The question here is at which pressure the minimum optical phonon frequency of Mg2CdAg (Heusler) reaches 93.0 cm⁻¹, within 1.0 cm⁻¹. I answered it with WC calculations in SIESTA. The calculations can only be done at 0, 2, 4 and 8 GPa.

A first run is made at 8 GPa. It gives 108.9 cm⁻¹. A value above the target at the end of the range leaves only one direction open. The run with 4 GPa comes next and gives 98.7 cm⁻¹. A straight line through the last two runs reaches the target at about 1.8 GPa. The nearest available setting is 2 GPa. It gives 92.5 cm⁻¹. This is within the tolerance. The search is complete.